The task is to find, among 12 crystals of space group P3m1 that contain phosphorus, a crystal whose Debye temperature is 342.4 K, allowing a deviation of 8.0 K. We calculate the candidates one after another with GFN1-xTB in tblite 0.8.0. The following table gives the mean nearest-neighbour distance for every candidate. These values were obtained in earlier calculations.

| candidate | mean nearest-neighbour distance (Å) |
|---|---|
| Al6SbP5 | 2.4004 |
| Ga2InP3 | 2.4433 |
| B8P7N | 1.8610 |
| Al4Ga2As5P | 2.4195 |
| GaInAsP | 2.4776 |
| Al5GaAs3P3 | 2.3952 |
| Ga3InP4 | 2.4454 |
| Al6AsP5 | 2.3970 |
| GaIn2AsP2 | 2.5040 |
| AlGa3SbP3 | 2.4334 |
| AlIn5P6 | 2.5324 |
| Al8AsP7 | 2.3979 |

It helps to know a trend seen in earlier results for crystals of space group P3m1 that contain phosphorus: a larger mean nearest-neighbour distance usually comes with a lower Debye temperature. We rely on this trend when picking candidates.

1. We begin with Al8AsP7. Its Debye temperature comes out as 458.6 K.
2. Since the value is too high, the next candidate should have a larger mean nearest-neighbour distance. We take GaIn2AsP2 (2.5040 Å) and find 247.3 K.
3. From a straight line through the last two results we estimate a mean nearest-neighbour distance of about 2.4562 Å. The best match among the remaining crystals is Ga3InP4 (2.4454 Å), for which we find 347.9 K.

This crystal therefore meets the target of 342.4 K, and the search is complete. It took three runs.